The target is a strain normal to the plane of 1.70 % for Li2CN2 (I4/mmm), within 0.20 %. To find the biaxial strain in the (001) plane that gives it, runs with PBEsol in Quantum ESPRESSO 7.5 were made. Only the following settings are available for the runs: -3, -1.5, +1.5 and +3 %.

With the first setting, +1.5 %, the value is -0.96 %. So far the value is too low. Since a crystal that is stretched in a plane usually gets thinner across it, the next setting lies on the side that corrects this, and -1.5 % gives 0.93 %. From a linear estimate through the last two runs, the target lies at about -2.7 %. The closest setting, -3 %, gives 1.84 %. With 1.84 % at -3 %, the target of 1.70 % is met after three runs.